The question is at which thickness of a hydrogen-capped film with (110) faces the electron affinity of Si (diamond) reaches 3.23 eV, within 0.04 eV. Calculations with HSE06@PBE in GPAW answer it. The crystal structures had been relaxed beforehand with PBE. Calculations are available only at 3.9, 7.7, 11.6 and 15.5 Å, so the answer must be chosen from these settings.

A first calculation at 11.6 Å yields 3.42 eV. The value is too high so far, and the direction of change is not yet known, so 15.5 Å is tried next. The result is 3.48 eV. That step moved away from the target. The search therefore turns to the other side, at 7.7 Å, and obtains 3.25 eV. This meets the target of 3.23 eV within the tolerance, and no further runs are needed.